We asked at which biaxial strain in the (001) plane the in-plane stress of Sc2SiGeO7 (Cm) reaches -1.60 GPa, to within 0.30 GPa, and answered this with PET-OMat-S calculations in UPET 0.3.1. Runs could be performed only at -1.6, -0.8, +0.8 and +1.6 %.

We started at +1.6 %, which gives 2.90 GPa.

At this point the value is too high. It is known that more stretching needs more tensile stress. Following this, we chose -0.8 %, which gives -1.47 GPa.

This is within the tolerance, so the search is complete.